# Finding a crystal with a given change in volume per atom among bismuth-doped crystals

Calculations with PET-MAD-S 1.6 (UPET) were run on one candidate after the other to find which of 8 bismuth-doped crystals has a change in volume per atom of 4.71 %, with a tolerance of 0.10 %.

Listed below is the distance to the site's neighbours for each candidate, as known from earlier calculations.

| candidate | crystal structure | defect | mean distance to neighbours (Å) |
|---|---|---|---|
| Si4GeSn2C5 | Pm | Bi-doped, cell of 24 atoms | 2.5575 |
| CuRh2Se4 | spinel | Bi-doped, cell of 28 atoms | 2.6743 |
| NbTe2 | C2/m | Bi-doped, cell of 27 atoms | 2.9196 |
| CuAgHgSnS4 | I-4 | Bi-doped, cell of 32 atoms | 2.6590 |
| TaNbN | P3m1 | Bi-doped, cell of 27 atoms | 2.6546 |
| TaNb2CN2 | P3m1 | Bi-doped, cell of 24 atoms | 2.4233 |
| Si3Ge3N8 | R-3m | Bi-doped, cell of 28 atoms | 2.0468 |
| SiGe3 | Cm | Bi-doped, cell of 36 atoms | 2.6875 |

Earlier results for bismuth-doped crystals show that those with a larger distance to the site's neighbours mostly have a smaller change in volume per atom. This trend guided the choice of candidates.

1. First in line is Bi-doped SiGe3, yielding 2.30 %.
2. Since the value is below the target, the next choice is Bi-doped TaNb2CN2, whose distance to the site's neighbours is smaller at 2.4233 Å. The result is 3.52 %.
3. Below target. Next is Bi-doped Si3Ge3N8, chosen for its smaller distance to the site's neighbours (2.0468 Å), with the result 6.04 %.

No crystal meeting the criterion was found. Taken together, the computed results and the search rule place the required distance to the site's neighbours between 2.0468 Å and 2.4233 Å, and none of the candidates not yet computed lies in this window. The nearest value obtained was 3.52 %, for Bi-doped TaNb2CN2.